This entry searches for the biaxial strain in the (0001) plane at which ZnS (R3m) has a band gap of 3.464 eV, within 0.006 eV. All runs use r2SCANh in VASP. The crystal structures come from an earlier relaxation with r2SCAN. Runs are available only at -0.8, 0, +0.8 and +1.6 %.

Run 1 at 0 % gives 3.451 eV. The value is below the target. With one run the direction is not known, so the second run is at +1.6 %. Result: 3.314 eV. The value moved the wrong way. Going to the other side, at -0.8 %, gives 3.465 eV. This meets the target of 3.464 eV. No further runs. For exactly 3.464 eV, interpolation between runs gives about -0.743 %.